## Search for the biaxial strain in its plane that yields a target film height in Sb4Te3S3 (single layer)

This search addresses the biaxial strain in its plane at which Sb4Te3S3 (single layer) attains a film height of 7.10 Å (tolerance 0.01 Å), using the chgnet package at the CHGNet 0.3.0 level. The accessible settings were limited to 0, +0.5, +1 and +2 %, and no intermediate values were considered.

An initial run at 0 % yields 7.23 Å. The value from the first run at an extreme setting was found to be too high, which left settings on one side only. +1 % was taken next and gave 7.10 Å. With this value, the target of 7.10 Å is reached within the tolerance after two runs, and the search was stopped.